Target: a volume per atom of 20.09 Å³ for Si9Ge (Cm), to within 0.02 Å³, by varying the strain along [010] under uniaxial stress. Calculations were done with Tersoff in LAMMPS 22 Jul 2025. Only -2, -1, 0, +1 and +2 % can be used as settings for the runs.

The run at 0 % comes out at 20.27 Å³.

Because stretching a crystal usually gives it more volume, a result that is too high calls for a move towards −2 %. That run gives 20.08 Å³.

This is close enough to 20.09 Å³, and the search ends after two runs.

Between the runs, an exact 20.09 Å³ corresponds to roughly −1.89 %.